Calculations with r2SCAN in GPAW 26.7.0 were used to find the pressure at which HfSiO4 (P-42_1m) attains a density of 7.541 g/cm³, within 0.010 g/cm³. Calculations can be performed only at the following settings: 0, 2.5, 5 and 10 GPa.

A first run was made at 2.5 GPa and gave 7.475 g/cm³. Because pressure raises the density, a value that is too low indicates on which side the next setting should lie. Accordingly, 10 GPa was tried, with a result of 7.683 g/cm³. A straight line through the last two runs reaches the target at about 4.9 GPa. The nearest available setting, 5 GPa, gave 7.546 g/cm³. This lies within the tolerance, and the search was ended after three runs.